At which biaxial strain in the (0001) plane does the in-plane stress of Zr4HfN5 (R-3m) come to 7.7 GPa, to within 0.8 GPa? This is answered here by PET-OMat-S calculations using UPET. Calculations are available only at the settings -2, -1, +1 and +2 %.

Starting at −1 %, the calculation yields −4.0 GPa. A value that is too low has been obtained up to this point. Given that more stretching needs more tensile stress, the next run is made at +1 %. The result is 3.8 GPa.

From a straight line through the two latest points, the target is expected at about +2.0 %. A run at +2 %, the nearest possible setting, gives 7.6 GPa. Agreement with the target within the tolerance is reached, and the search is closed, three runs having been made.